The goal is to find, among 12 point defects in crystals that contain nitrogen, one with a maximum gap near the Fermi level of 0.451 eV ± 0.060 eV. Each candidate is calculated with PBEsol in VASP 6.6.1. Earlier calculations give the following values of distance to the site's neighbours for the candidates.

```
candidate   crystal structure                      defect  mean distance to neighbours (Å)
ScAlN2                   C2/m   C-doped, cell of 32 atoms                            2.148
AlB5N6                     R3  Si-doped, cell of 48 atoms                            1.842
AlGa2N3                  P3m1                     8.33% O                            2.003
Sc2Ga5InN8              P-42m  Pb-doped, cell of 32 atoms                            2.221
Sc2GaN3                  Immm   C-doped, cell of 30 atoms                            2.219
Al5InN6                  P3m1                    6.67% Mg                            2.057
Mg2SiSnN4                 I-4  In-doped, cell of 32 atoms                            2.109
Mg6SbPN2               P4/mmm                       10% O                            2.164
YSc2AlN4                   Cm   O-doped, cell of 32 atoms                            2.292
Sc3In2N5                 R-3m                     6.67% C                            2.274
YSc4InN6                 C2/m  Hf-doped, cell of 36 atoms                            2.225
Sc3GaIn2N6               P3m1  Ge-doped, cell of 36 atoms                            2.083
```

Earlier results for point defects in crystals that contain nitrogen show that those with a larger distance to the site's neighbours mostly have a smaller maximum gap near the Fermi level. This guides the choice of the next candidate.

The search begins with Hf-doped YSc4InN6, whose maximum gap near the Fermi level is 0.690 eV. That is too high, so a crystal with a larger distance to the site's neighbours comes next: Sc3In2N5 with 6.67% C, with a distance to the site's neighbours of 2.274 Å. It gives 0.976 eV. Contrary to the rule of thumb, Sc3In2N5 with 6.67% C moved the result away from the target. The distance to the site's neighbours alone does not decide. Since the value is too high, we choose O-doped YSc2AlN4, whose distance to the site's neighbours is larger at 2.292 Å. The result is 0.413 eV. This crystal matches the target of 0.451 eV, and the search ends after three runs.